Setting the volume per atom of ZnGeO3 (R-3) by way of the biaxial strain in the (11-20) plane

We look for the biaxial strain in the (11-20) plane that brings the volume per atom of ZnGeO3 (R-3) to 9.85 Å³ (tolerance 0.01 Å³), calculating with PBEsol in VASP 6.6.1. Calculations can be done at -2.25, -1.5, -0.75 and 0 % and at no other setting.

Run one is at 0 % and yields 9.94 Å³.

The value so far is too high. Since stretching a crystal usually gives it more volume, the next setting to try is -1.5 %. It gives 9.75 Å³.

A straight line through the last two runs reaches the target at about -0.71 %. The nearest available setting is -0.75 %, which gives 9.85 Å³.

That is within the tolerance, so the search stops here.